The aim was to find the biaxial strain in the (010) plane at which the density of SiGePb2O8 (Cmm2) reached 7.897 g/cm³, within 0.009 g/cm³. This was determined by calculations with PET-MAD-S 1.6 in UPET. Only the settings 0, +0.5, +1 and +1.5 % were accessible to the calculations.

At 0 %, the initial calculation yielded 8.020 g/cm³. The current value was too high, and because stretching a crystal usually lowers its density, the search turned to the side this implied. At +1 % the result was 7.896 g/cm³. This met the target of 7.897 g/cm³ within the tolerance, and no further runs were made. Interpolating between the runs, the setting for precisely 7.897 g/cm³ was estimated at about +0.992 %.